The question now is at which biaxial strain in the (11-20) plane the mean nearest-neighbour distance of ZrHf5N6 (P-6m2) reaches 2.2713 Å, to within 0.0040 Å. I answer it with PBE calculations in VASP. Keep in mind that the only settings I am able to compute are -3.6, -2.4, -1.2 and 0 %.

My first calculation is at -3.6 %. It gives 2.1922 Å. Since the value is too low and stretching a crystal usually moves its atoms apart, I shift to -2.4 %. The result there is 2.2167 Å.

The linear estimate from the last two runs is about +0.3 %. The nearest setting I can use is 0 %, and there I obtain 2.2706 Å. This is close enough to the target of 2.2713 Å, and the search ends after three runs.